# Cd2SeS (P-4m2): the strain along [001] under uniaxial stress required for a prescribed band gap

For Cd2SeS (P-4m2), we searched for the strain along [001] under uniaxial stress yielding a band gap of 1.798 eV within 0.005 eV, with each run calculated at the GLLB-SC level in GPAW 26.7.0. Structural relaxation preceded these calculations and was done with PBEsol. Runs can be carried out only at -1, 0, +1 and +2 %, with no intermediate settings.

The search starts at 0 % with a result of 1.815 eV. As the value exceeds the target and one run alone gives no indication of direction, we tried -1 % next and obtained 1.840 eV.

From a straight line through the last two points, the target should lie at roughly +0.7 %. The run at +1 %, the nearest setting available, yields 1.788 eV. Although the target of 1.798 eV falls between the results for 0 % and +1 %, which are neighbours among the available settings, neither lies within the tolerance. We therefore report +1 % as the closest setting, with 1.788 eV. A straight line through the two results crosses the target at about +0.6 %.